The goal is a Young's modulus of 186 GPa, to within 5 GPa, among 11 crystals of space group P2/m. Candidates are calculated one after another with SevenNet-0 in SevenNet 0.13.0. Previous calculations provide the mean nearest-neighbour distance for each candidate, shown in the table.

```
candidate    mean nearest-neighbour distance (Å)
ZrTaW2                                     2.770
Hf4Ta3NbRe4                                2.816
CaLuAl4Ge4                                 2.627
Mg3ZnO4                                    2.125
Cu5Pt3                                     2.612
TiTaW2                                     2.740
Mn3Al6NiCu2                                2.550
ZrHfNb2N4                                  2.235
Ti3TaAl6Ni2                                2.591
ScInCu2O4                                  1.926
Ta3NbO8                                    2.015
```

In earlier results for crystals of space group P2/m, mean nearest-neighbour distances and Young's moduli mostly move in opposite directions: a larger mean nearest-neighbour distance, a lower Young's modulus. The selection follows this trend. We start with Ti3TaAl6Ni2 and obtain 86 GPa. Too low, so next comes a crystal with a smaller mean nearest-neighbour distance: Ta3NbO8, at 2.015 Å. It gives 187 GPa. This is the crystal that was looked for. Total: two runs.